We sought the biaxial strain in the (100) plane at which the in-plane stress of Hf2TiNbO8 (Pmmm) reaches −9.1 GPa, within 0.9 GPa, using PBEsol calculations in VASP. Runs are available at -2.4, -1.2, +1.2 and +2.4 % and at no other settings.

We began at −1.2 %, which yields −4.6 GPa. Given that more stretching needs more tensile stress, and that the value found so far is too high, the search continues at −2.4 %. The result there is −9.4 GPa. As this falls within the tolerance, the search stops, having taken two runs in total. Interpolated between the calculated settings, the exact value −9.1 GPa lies at approximately −2.32 %.